At which pressure does the minimum direct gap of BaSrTi2O6 (P4/mmm) come to 2.45 eV, within 0.01 eV? Calculations with PBE+U in SIESTA 5.4.2 answer this. Structures were not relaxed with the method used here but earlier, with PBE. The settings that can be run are 0, 3, 6 and 12 GPa, and nothing in between.

The search begins at 12 GPa, which gives 2.53 eV.

Since the starting setting was an extreme one and its result came out too high, the search can only move in one direction. Trying 6 GPa gives 2.45 eV. The target of 2.45 eV is now met within the tolerance, and the search is complete.